Calculations with PBE in VASP 6.6.1 are run on one candidate at a time to find which of 10 crystals of space group Cmmm has a formation energy of -0.5284 eV/atom, within 0.1000 eV/atom.

Earlier calculations supply the mean nearest-neighbour distance for the candidates, tabulated here.

```
candidate  mean nearest-neighbour distance (Å)
MgZnO2                                   1.971
TiVO4                                    1.937
CeAlNi4                                  2.512
PtOsO4                                   1.972
V3Ga                                     2.603
NaLiTa2O6                                2.086
ZnGeO2                                   2.006
Ta3V                                     2.719
Zr2Ag                                    3.031
YNbO4                                    2.034
```

Earlier results suggest that, within crystals of space group Cmmm, the formation energy is mostly higher where the mean nearest-neighbour distance is larger. This informs the next choice.

1. Candidate one is Ta3V: 0.0445 eV/atom.
2. Above target. Next is CeAlNi4, whose mean nearest-neighbour distance is smaller, at 2.512 Å. It returns -0.5024 eV/atom.

The result is close enough to the target, and the search among crystals stops here.